### On the thickness of a film with (110) faces at which V2CN (P4/mmm) attains a prescribed surface energy

We seek the thickness of a film with (110) faces at which V2CN (P4/mmm) attains a surface energy of 0.980 J/m², within 0.006 J/m², using PET-OMAD-S calculations in UPET 0.3.1. Calculations are, however, available only at 4.1, 6.2, 8.3 and 10.3 Å, so the answer must be drawn from these settings alone.

The calculation at 6.2 Å returns 1.035 J/m². As the value is above the target and the direction is not yet known, a second point is taken at 4.1 Å, giving 1.171 J/m². The change moved the value away from the target, and 8.3 Å, on the opposite side, is tried next. This yields 0.993 J/m². The last step went in the right direction but not far enough, so the next run is at 10.3 Å, further on. It gives 0.978 J/m². This agrees with the target of 0.980 J/m² to within the tolerance, and the search ends after four runs.